Determination of the share of Hg replaced by Zn that gives Cd3Hg2Te4Se (I-4m2) a specified band gap

The objective is a band gap of 0.8 eV for Cd3Hg2Te4Se (I-4m2), to within 0.1 eV, by adjusting the share of Hg replaced by Zn. Each run is a PBEsol calculation in SIESTA 5.4.2. Only the following settings can be evaluated: 25, 50, 75 and 100 %.

The first run, at 75 %, gives 0.6 eV.

The result lies below the target. To establish the direction, a second run is carried out at 50 %, which yields 0.5 eV.

The step proved to be in the wrong direction. A run at 100 %, on the opposite side, yields 0.8 eV.

This is within the tolerance of the target, and the search ends.